Among 12 crystals that contain aluminium, one with a phonon-limited resistivity at 300 K of 10 μΩ cm, within 1 μΩ cm, is to be found. Candidates are calculated one by one with r2SCAN in the unnamed code.

The table below lists the Fermi velocity for each candidate, taken from earlier calculations.

| candidate | structure | mean Fermi velocity (×10⁵ m/s) |
|---|---|---|
| TaAl2Rh | P4/mmm | 5.32 |
| V2AlC | R3m | 3.32 |
| Al2NiPt | Heusler | 8.26 |
| AlMoC2 | P-6m2 | 8.05 |
| TaAlCoPt | P4mm | 3.77 |
| AlAgPtRu | F-43m | 3.79 |
| BaAlGa | P-6m2 | 3.34 |
| NbAlRu2 | P4/mmm | 4.79 |
| TiAl | P-3m1 | 3.98 |
| AlCu3 | P4/mmm | 10.44 |
| LaAlSi | P-6m2 | 4.38 |
| V2Al | I4/mmm | 2.99 |

We can be guided by a trend seen before in crystals that contain aluminium: those with a higher Fermi velocity mostly have a lower phonon-limited resistivity at 300 K.

A calculation for TaAlCoPt comes first and yields 15 μΩ cm.

This is too high, so we turn to a crystal with a higher Fermi velocity: LaAlSi, with 4.38 ×10⁵ m/s. It gives 36 μΩ cm.

The result for LaAlSi moved away from the target, against the rule of thumb. So the Fermi velocity is not all that counts, and we continue. Since the value is too high, we look for a higher Fermi velocity. Al2NiPt, at 8.26 ×10⁵ m/s, gives 10 μΩ cm.

That matches the target of 10 μΩ cm, and the search is complete.